Target: Fermi velocity of Rh (fcc) equal to 6.397 ×10⁵ m/s, within 0.007 ×10⁵ m/s. The strain along [111] under uniaxial stress needed is found from LDA calculations in the unnamed plane-wave code. The available settings are limited to -1.2, 0, +1.2 and +2.4 %.

Run 1, at +2.4 %: 6.156 ×10⁵ m/s. With the first value too low and the first setting already at the edge of the range, all remaining candidates lie on one side. The run at +1.2 % followed, giving 6.290 ×10⁵ m/s. A straight line through the last two runs reaches the target at about +0.2 %. The nearest available setting, 0 %, gives 6.385 ×10⁵ m/s. Further in the same direction, at −1.2 %, a value of 6.418 ×10⁵ m/s is found. Neither −1.2 % nor 0 % gives a result within the tolerance, although the target of 6.397 ×10⁵ m/s lies between their results and no setting exists between the two. Closest result: 6.385 ×10⁵ m/s, for 0 %. The target would be reached at about −0.4 % on a straight line between the two results.